# Screening films with (110) faces for a target maximum atomic spin moment

Which of these 13 films with (110) faces has a maximum atomic spin moment of 0.832 μB, within 0.090 μB? We calculate the maximum atomic spin moment one candidate at a time, using WC in SIESTA. All geometries come from a prior relaxation with PBEsol. The candidates and their density of states near the Fermi level, as found in earlier calculations, are as follows.

| candidate | crystal structure | film | DOS within 0.2 eV of the Fermi level (states/eV per atom) |
|---|---|---|---|
| CoNi3B2(110) | Fmm2 | 5.4 Å | 0.929 |
| Mn2Fe2Co(110) | C2/m | 11.1 Å | 1.336 |
| Ni3Pd(110) | Pmmm | 6.2 Å | 1.792 |
| VAlCo2(110) | Heusler | 4.0 Å | 1.242 |
| Fe5Co4Ni(110) | P4/mmm | 7.9 Å | 0.687 |
| Fe2CoNi(110) | P4/mmm | 4.1 Å | 0.729 |
| FePt(110) | P4/mmm | 9.5 Å | 0.841 |
| CoNi(110) | P4/mmm | 8.6 Å | 1.298 |
| AlFeCo2(110) | Heusler | 6.0 Å | 0.808 |
| FeNi2(110) | I4/mmm | 8.7 Å | 0.928 |
| CoNi2Cu(110) | Pmm2 | 6.0 Å | 1.246 |
| MnNi(110) | CsCl type | 4.1 Å | 0.589 |
| Fe5CoNi4(110) | P2/m | 8.5 Å | 0.938 |

Earlier results on films with (110) faces are used here. In that group, the maximum atomic spin moment is mostly smaller where the density of states near the Fermi level is higher.

We start with Mn2Fe2Co(110). Result: 2.748 μB. The result is above target. We move to a higher density of states near the Fermi level and pick Ni3Pd(110) (1.792 states/eV per atom). Result: 0.791 μB. This is the crystal in question, and the search is done.